## Searching among films that contain gallium for a wanted minimum direct gap

Which of 15 films that contain gallium has a minimum direct gap of 2.099 eV, within 0.100 eV? To find out, the minimum direct gap is calculated for one candidate at a time with r2SCAN in the unnamed plane-wave code.

Earlier calculations give the mean nearest-neighbour distance of each candidate, and these values are listed in the table below.

```
candidate           crystal structure                     film  mean nearest-neighbour distance (Å)
AlGaBi2(11-20)                   P3m1                    6.7 Å                                 2.74
Al3GaO6(11-20)                    R-3                    7.3 Å                                 1.77
GaInSb2(11-20)                    R3m                   11.4 Å                                 2.69
Al2GaInSbAs3(010)                  Cm                    6.2 Å                                 2.49
Ga2BSbAs2(11-20)                 P3m1                    5.8 Å                                 2.27
Ga2InAs2P(11-20)                 P3m1                    6.2 Å                                 2.43
GaAlP2(11-20)                    P3m1                    3.8 Å                                 2.28
Al2Ga3SbP4(11-20)                 R3m                    7.9 Å                                 2.36
ZnGaAgSe3(010)                     Cm                    6.0 Å                                 2.41
GaAlAs2(100)                   Pmn2_1                   10.1 Å                                 2.44
AgGaS2(110)                     I-42d                   10.0 Å                                 2.31
LiGaTe2(11-20)                      –  11 Å, Te at the surface                                 2.58
GaInF6(11-20)                     R-3                    5.2 Å                                 1.86
MgGaInO4(11-20)                   R3m                    5.0 Å                                 1.94
Al2GaIn2As5(11-20)                R3m                    6.2 Å                                 2.49
```

The choice of candidates is guided by what earlier results show for films that contain gallium, namely that those with a larger mean nearest-neighbour distance mostly have a smaller minimum direct gap.

For the first candidate, GaAlAs2(100), the minimum direct gap is found to be 1.133 eV. That result is too low, so a crystal with a smaller mean nearest-neighbour distance comes next: Ga2BSbAs2(11-20), whose mean nearest-neighbour distance is 2.27 Å. It gives 0.428 eV. The calculation for Ga2BSbAs2(11-20) goes against the rule of thumb, since the result moved away from the target. Other factors besides the mean nearest-neighbour distance matter, but we continue the search. Because the last value is too low, the next candidate should have a smaller mean nearest-neighbour distance. GaInF6(11-20), at 1.86 Å, is chosen and yields 4.675 eV. Because the last value is too high, the next candidate should have a larger mean nearest-neighbour distance. MgGaInO4(11-20), at 1.94 Å, is chosen and yields 2.101 eV. Because this result meets the target of 2.099 eV within the tolerance, this crystal is the one the search was after.